Finding the biaxial strain in its plane that gives Bi3Sb3Te6SeS2 (single layer) its target film height

At which biaxial strain in its plane does the film height of Bi3Sb3Te6SeS2 (single layer) hit 7.442 Å, within 0.010 Å? We find out by running PET-OMAD-S+D3(BJ) calculations in UPET 0.3.1. For this study, runs are limited to -1.6, -0.8, 0, +0.8 and +1.6 %, with nothing in between.

First up is 0 %, giving 7.342 Å. That is too low, and one run does not show which way to move, so the second run goes at +0.8 %. It gives 7.268 Å.

The straight line through the two most recent runs hits the target around -1.08 %. At -0.8 %, the nearest available setting, we get 7.415 Å. Right direction, not enough distance. The next run is further on, at -1.6 %, and gives 7.486 Å. No setting hits the target. The target of 7.442 Å falls between the results for -1.6 % and -0.8 %, but neither lands within the tolerance. The closest is -0.8 %, at 7.415 Å. A straight line between the two puts the target at roughly -1.10 %.